Adjusting biaxial strain in the (001) plane to reach a target strain normal to the plane for GdRu2Ge2 (I4/mmm)

Which biaxial strain in the (001) plane gives GdRu2Ge2 (I4/mmm) a strain normal to the plane of 0.432 %, within 0.100 %? Each run is a SevenNet-0 calculation in SevenNet. The available settings are -1, -0.5, +0.5 and +1 %, and no runs can be made at other values.

First run at +0.5 %: -0.433 %. So far the result is too low. Because a crystal that is stretched in a plane usually gets thinner across it, the search moves to -0.5 %. The result there is 0.459 %. This is within the tolerance, so the search ends. An interpolation between runs gives about -0.470 % for exactly 0.432 %.